### Searching over the strain along [0001] under uniaxial stress for a target minimum direct gap in Zn5Se2S3 (R3m)

For Zn5Se2S3 (R3m), which strain along [0001] under uniaxial stress gives a minimum direct gap of 2.700 eV, to within 0.007 eV? Calculations with r2SCANh, run in VASP, will tell us. Structural relaxation was done beforehand, with r2SCAN. Calculations can only be run at the following settings: -2.25, -1.5, -0.75 and 0 %.

A first run at 0 % yields 2.645 eV.

At the extreme setting the value is too low. With no setting further out to try, the search has to continue on the opposite side, and −0.75 % is the next candidate. Its result is 2.698 eV. As this falls within the tolerance, we stop the search, having made two runs in total.